Task: find which of 10 crystals of three elements has a bulk modulus of 115 GPa, within 5 GPa. Bulk modulus calculated one candidate at a time with rigid-ion Morse in LAMMPS.

From earlier calculations, volume per atom is already available for each candidate:

| candidate | structure | volume per atom (Å³) |
|---|---|---|
| MgZn5O6 | Cm | 11.70 |
| GeSnO4 | F-43m | 24.68 |
| MgCoO2 | Ama2 | 12.56 |
| ZnSiO3 | Amm2 | 12.66 |
| MgCoO2 | P3m1 | 12.02 |
| CrFeO3 | R32 | 9.67 |
| Mg2Zn3O5 | R3m | 11.83 |
| Li8SnO6 | P6_3cm | 10.10 |
| CaZn6O7 | Imm2 | 12.36 |
| ScAl3O6 | R-3 | 9.24 |

Previous results for crystals of three elements: larger volume per atom, mostly lower bulk modulus. Used to order the candidates. ScAl3O6 first. Result 253 GPa. Above target. The next candidate, GeSnO4, has a larger volume per atom of 24.68 Å³ and returns 93 GPa. To bring the result up, ZnSiO3 is calculated next, with a smaller volume per atom of 12.66 Å³. It gives 116 GPa. This crystal fits. No further candidates checked.